Among 8 crystals of space group P6_3/mmc, one with a density of 2.097 g/cm³, within 0.100 g/cm³, is sought. Calculations use PBEsol+D3(BJ) in VASP 6.6.1, for one candidate at a time.

The mean atomic mass of each candidate is already known. The table lists it.

| candidate | mean atomic mass (u) |
|---|---|
| MgBr2 | 61.37 |
| InSe | 96.90 |
| GaSe | 74.35 |
| MgI2 | 92.70 |
| Cu | 63.55 |
| InTe | 121.21 |
| MgCl2 | 31.74 |
| MgF2 | 20.77 |

The choice follows a trend seen in earlier results for crystals of space group P6_3/mmc. Those with a higher mean atomic mass mostly have a higher density.

For InSe, the first candidate, the density is 5.825 g/cm³. The result is too high. We turn to a lower mean atomic mass and choose MgCl2 (31.74 u). It yields 2.128 g/cm³. The crystal matches the target within the tolerance. The search ends.